The target was a lattice parameter c of 18.26 Å, within 0.04 Å, for LiBS2 (R3m), to be reached by choosing the pressure. The calculations were done with AM05 in SIESTA. Runs were possible only at 0, 2, 4, 6 and 8 GPa.

The first run, at 6 GPa, gave 18.12 Å. The value so far was too low. Since pressure usually shortens the lattice parameters, the next run used 4 GPa, which gave 18.28 Å. This met the target within the tolerance. In all, two runs were made. Between the runs, interpolation gave about 4.25 GPa as the setting for exactly 18.26 Å.